The target is an in-plane stress of -7.344 GPa for WMo3O12 (Pm), with a tolerance of 0.600 GPa. The biaxial strain in the (001) plane is varied between runs, each calculated with r2SCAN+rVV10 in the unnamed plane-wave code. At settings other than -2.4, -1.2, +1.2 and +2.4 %, no runs could be done.

The first run, at +2.4 %, gives 5.367 GPa. The current result is too high, and more stretching needs more tensile stress. This fixes the side on which the next setting is chosen. At +1.2 % the calculation gives 2.938 GPa. Since the result moved toward the target without reaching it, the next run is made further on, at -1.2 %. It yields -3.419 GPa. Drawing a straight line through the two most recent results gives an estimate of about -2.7 %. At the nearest available setting, -2.4 %, the value is -7.264 GPa. This lies within the tolerance, and the search ends after four runs.